The in-plane stress of CaCl2 (Pnnm) should come to 0.35 GPa, within 0.06 GPa. Runs with PBE in CP2K search for the biaxial strain in the (010) plane that gives it. Calculations can be done at -2.4, -1.2, +1.2 and +2.4 % and at no other settings.

A first run at -2.4 % yields -0.54 GPa.

More stretching needs more tensile stress. With the current value too low, the next setting is +1.2 %, which yields 0.36 GPa.

That is close enough to the target of 0.35 GPa, and the search stops after two runs.

An interpolation between runs gives about +1.16 % for exactly 0.35 GPa.